The goal is a mean nearest-neighbour distance of 2.0181 Å, within 0.0070 Å. The candidates are 10 crystals of space group R3 that contain oxygen. We compute them one by one using PET-OMat-S in UPET.

For each candidate, the mean atomic mass is already known. Here it is:

```
candidate   mean atomic mass (u)
LaFe2SbO6                   46.8
Li2TaSbO6                   41.3
LaTiBi2O6                   70.1
Al3GaO6                     24.7
Li2TaPO6                    32.2
Li2TaAsO6                   36.6
LiNbWO6                     42.2
Cd2WGeO6                    57.7
MgHfCdGeO6                  48.4
Al2RuBiO6                   46.0
```

We can lean on earlier results for crystals of space group R3 that contain oxygen. In those, the mean nearest-neighbour distance is mostly larger where the mean atomic mass is higher. So we pick candidates with that in mind.

Take Li2TaPO6 first. It gives 1.8042 Å. We fell short. So we pick Cd2WGeO6, which has a higher mean atomic mass of 57.7 u. The result is 2.0133 Å. That is close enough to the target. This crystal is the one, and it took two runs to find.